Which of 14 crystals that contain calcium has a formation energy of -0.42 eV/atom, within 0.10 eV/atom? We calculate the formation energy with PBEsol in the unnamed code, one candidate at a time. From earlier calculations, we already know the volume per atom of each candidate. The table below lists these values.

```
candidate      structure  volume per atom (Å³)
Sr2CaMgCu4Sb4       C2/m                 22.81
CaPt6B2           P6/mmm                 16.07
SrCaZrRuO6           I-4                 12.44
CaRuO3            I4/mcm                 11.27
Ca3MgSe4            Imm2                 29.30
Ca4Cl5F3              Pm                 19.20
Ca2TiMoO6         P4/mmm                 11.66
Ca3ZnO             Pm-3m                 21.63
CaSO4               Cmcm                 12.64
Ca3NbO4            Pm-3m                 12.38
CaPd           CsCl type                 20.86
CaGe2Sn2           P-3m1                 25.42
SrCa4La3           Im-3m                 39.10
BaCaPb4             Pnma                 32.37
```

For crystals that contain calcium, earlier results point to a simple trend: the volume per atom and the formation energy tend to rise together, so a larger volume per atom mostly means a higher formation energy. That trend guides our choice.

We begin with Ca3ZnO, which gives -1.25 eV/atom. The result is below the target. We therefore move to a larger volume per atom and try Ca3MgSe4 (29.30 Å³), which gives -1.70 eV/atom. The result for Ca3MgSe4 moved away from the target, against the rule of thumb, so volume per atom is not all that matters. The search goes on. We are too low, which points to a crystal with a larger volume per atom. With 39.10 Å³, SrCa4La3 fits, and it gives 0.12 eV/atom. The value lies above the target, so we turn to BaCaPb4, whose volume per atom of 32.37 Å³ is smaller. It comes out at -0.42 eV/atom. This crystal matches the target of -0.42 eV/atom, so the search ends after four runs.